From 12 crystals of space group Cm, find one with a shear modulus of 40 GPa, to within 2 GPa. Candidates are calculated singly with PET-OMat-S in UPET 0.3.1. Known volumes per atom of the candidates, from earlier calculations, are listed below.

| candidate | volume per atom (Å³) |
|---|---|
| Zr2SiC3 | 12.4 |
| Al6Ni3PtRu2 | 13.0 |
| MgZn2CdSeS3 | 23.2 |
| ScAl2GaN4 | 11.9 |
| TaMo3CN | 12.6 |
| ZnBe2CdTe3Se | 25.8 |
| Si4Ge5Pb | 23.8 |
| Y2Sc3InAs6 | 22.7 |
| Ru3Te5Se | 23.4 |
| Cd6SeS5 | 26.8 |
| SiGe3Sn2 | 27.2 |
| Ga4In2AsN5 | 14.8 |

Among crystals of space group Cm, a larger volume per atom has mostly gone with a lower shear modulus in earlier results, so the search uses this as a guide.

Candidate one, Zr2SiC3, has a shear modulus of 92 GPa.

Since the value is too high, the search moves to a larger volume per atom. The choice is ZnBe2CdTe3Se (25.8 Å³), which gives 28 GPa.

Drawing a straight line through the last two results gives a volume per atom of about 23.3 Å³ for the target. Next, then, is Ru3Te5Se (23.4 Å³), with 45 GPa.

From the last two results, a linear estimate points to a volume per atom of about 24.1 Å³. Of the remaining crystals, Si4Ge5Pb, at 23.8 Å³, is nearest. It gives 39 GPa.

The search therefore ends here, after four runs, with the crystal that reaches 40 GPa.